Here, 15 crystals that contain silicon are candidates for a Debye temperature of 509 K, with a tolerance of 10 K. Their Debye temperatures are calculated singly with PET-OMat-S, run in UPET, until one fits. As a guide, the following table gives the mean atomic mass of each crystal, already known.

```
candidate        structure  mean atomic mass (u)
La2Ni4SiGe3           Amm2                  75.9
VCoNiSi3               R3m                  42.1
Ni2IrRuSi8          P4/mmm                  52.9
Si7Ge4C3               R3m                  37.4
Mg4ZrSi2SnN8            P1                  29.7
CoRu3Si8              R-3m                  48.9
NiPdSi        half-Heusler                  64.4
SiGe5SnC5               Pm                  47.5
Ni2HgSi             P4/mmm                  86.5
Nb8GaNi2Si            P422                  79.9
VCo2Si2             I4/mmm                  45.0
Pt8Si3Ge                Pm                 143.1
Ta2NbSi6              C222                  69.3
MgSiSbAs        I2_12_12_1                  62.3
Ti2V2Si3Sn              Pm                  50.1
```

Previous results for crystals that contain silicon reveal that the mean atomic mass and the Debye temperature tend to move in opposite directions, those with a higher mean atomic mass mostly having a lower Debye temperature. This helps to narrow the search.

For Nb8GaNi2Si, the first crystal examined, the result is 410 K. The last result lies below the target, which points to a crystal with a lower mean atomic mass. Ni2IrRuSi8, at 52.9 u, produces 373 K. The outcome for Ni2IrRuSi8 runs against the rule of thumb and takes the value away from the target. Other factors besides the mean atomic mass must play a part, and the search continues. Since the value is too low, the next candidate should have a lower mean atomic mass. Mg4ZrSi2SnN8, with 29.7 u, gives 626 K. Linear estimation gives a mean atomic mass of about 40.4 u for the target. Among the candidates left, VCoNiSi3 lies nearest at 42.1 u, and its result is 508 K. This is the crystal the search was meant to find, and it took four runs to reach it.